Which of 12 crystals that contain sulfur has a band gap of 1.74 eV (tolerance 0.20 eV)? Candidates are evaluated sequentially with PBEsol in VASP 6.6.1.

From earlier calculations, the candidates have the following formation energies:

| candidate | formation energy (eV/atom) |
|---|---|
| AlGaIn2S5O (Cm) | −0.8559 |
| ZnBeTeS (R3m) | −0.4631 |
| Ta2CS (R-3m) | −0.7558 |
| TaNbS5 (Cm) | −0.6475 |
| NbSn3Se2S6 (Cm) | −0.5064 |
| CaSO4 (P6_222) | −2.3295 |
| CsKZnS2O6 (R3m) | −1.6359 |
| MgNi4S6 (R-3) | −0.4983 |
| Ge4TeSe2S (Pmmm) | −0.1813 |
| Sr4Cu4Se2SOF4 (I4mm) | −2.0593 |
| Hg4Pb4SeS7 (Cm) | −0.2380 |
| MgCd2S3 (I-4m2) | −0.8835 |

The selection is guided by earlier results for crystals that contain sulfur: in these, the band gap mostly falls as the formation energy rises.

The first calculation, for NbSn3Se2S6, yields 0.00 eV.

The value falls short of the target. MgCd2S3, whose formation energy is lower at −0.8835 eV/atom, is calculated next. It gives 1.64 eV.

With this result, the crystal matching the target of 1.74 eV is found.